# A screen of crystals of space group C222 that contain oxygen for a chosen minimum direct gap

This search looks among 9 crystals of space group C222 that contain oxygen for one whose minimum direct gap equals 3.430 eV, within 0.090 eV. Candidates are calculated one after the other with PBEsol in CP2K 2026.2. The crystal structures used here were relaxed beforehand with r2SCAN. Each candidate's mean atomic mass is already known. The table below lists these values.

| candidate | mean atomic mass (u) |
|---|---|
| HfSn3O8 | 55 |
| ZrHf2TiO8 | 52 |
| TiSi2O6 | 22 |
| Si2GeO6 | 25 |
| HfSi3O8 | 33 |
| Si2CO6 | 18 |
| Si2SnO6 | 30 |
| HfTi3O8 | 38 |
| Zr3HfO8 | 48 |

Previous results for crystals of space group C222 that contain oxygen point to a common trend, in which candidates with a higher mean atomic mass mostly have a smaller minimum direct gap. This trend is used to pick the next candidate. The first calculation is for TiSi2O6. Its minimum direct gap comes out as 4.174 eV. Since the value is too high, a candidate with a higher mean atomic mass is chosen next. This is Si2SnO6, whose mean atomic mass is 30 u, and its result is 3.387 eV. This crystal is the one that was looked for, so the search ends here.